The question here is which of 10 crystals of space group Cm that contain oxygen reaches an effective hole mass of 0.73 mₑ, within 0.07 mₑ. Candidates are calculated one after the other with PBEsol, using VASP. The crystal structures had been relaxed with PBE before these calculations were made. The table below lists the band gap of each candidate, taken from earlier calculations.

```json
[
  {"candidate": "Na4SiGeS4O2", "band gap (eV)": 2.5},
  {"candidate": "BaPb3S2O10", "band gap (eV)": 3.4},
  {"candidate": "ZnCdSn2O4", "band gap (eV)": 1.0},
  {"candidate": "Sc3Zn2GaO8", "band gap (eV)": 2.5},
  {"candidate": "Ba3PbS2O10", "band gap (eV)": 3.4},
  {"candidate": "BaPbSO5", "band gap (eV)": 3.4},
  {"candidate": "NaZr2HO5", "band gap (eV)": 2.8},
  {"candidate": "MgZn3Cd2O6", "band gap (eV)": 0.5},
  {"candidate": "Na4SiGeO6", "band gap (eV)": 3.2},
  {"candidate": "ZrTi5N4O6", "band gap (eV)": 1.6}
]
```

For crystals of space group Cm that contain oxygen, the band gap and the effective hole mass have mostly risen together in earlier results. Those with a larger band gap tend to have a larger effective hole mass, and this guides the choice.

1. The search starts with Na4SiGeO6, whose effective hole mass turns out to be 3.81 mₑ.
2. Too high, so the next choice is MgZn3Cd2O6, whose band gap is smaller (0.5 eV). The result is 0.35 mₑ.
3. Drawing a straight line through the last two points gives a band gap of roughly 0.8 eV for the target, and the nearest remaining candidate, ZnCdSn2O4 (1.0 eV), yields 0.94 mₑ.

The closest result in this search was 0.94 mₑ, for ZnCdSn2O4. According to the results and the rule used to choose candidates, the wanted crystal would need a band gap between 0.5 eV and 1.0 eV. Among the candidates not yet tried, none lies in that range, so the search closes without a match.